The task is to find, among 11 crystals of space group P3m1, one with a c-axis lattice thermal conductivity at 300 K of 4.47 W/(m K), within 1.00 W/(m K). Candidates are calculated one by one with PET-OMat-S in UPET. The table lists the Debye temperature of each candidate from earlier calculations.

| candidate | elastic Debye temperature (K) |
|---|---|
| Al3GaIn2Sb6 | 230.0 |
| GaInP2 | 338.5 |
| Al2InAsP2 | 373.9 |
| Mg2ZnCdS4 | 298.6 |
| Zn2BeSeS2 | 362.3 |
| BeCd5Te4Se2 | 175.8 |
| Mg2ZnCdTe4 | 180.9 |
| Al2InSb3 | 231.9 |
| Zn5CdSe2S4 | 292.2 |
| Al3GaIn2N6 | 587.9 |
| YScAlN3 | 682.5 |

For crystals of space group P3m1, Debye temperature and c-axis lattice thermal conductivity at 300 K mostly rise together in earlier results. A higher Debye temperature thus points to a higher c-axis lattice thermal conductivity at 300 K. This rule is limited to crystals of space group P3m1. The search begins with Zn5CdSe2S4. The result is 6.47 W/(m K). This is too high. The next candidate should have a lower Debye temperature. Al2InSb3, at 231.9 K, gives 9.09 W/(m K). Al2InSb3 does not follow the rule of thumb. Its result lies further from the target. The Debye temperature is clearly not the only factor, and the search goes on. Since the result is too high, the next choice is BeCd5Te4Se2, with a lower Debye temperature of 175.8 K. The calculation gives 2.34 W/(m K). The last two results, joined by a straight line, suggest a Debye temperature of about 193.5 K. Next is Mg2ZnCdTe4, whose Debye temperature of 180.9 K comes nearest. It gives 3.48 W/(m K). The result matches the target within the tolerance. The search ends with this crystal after four runs.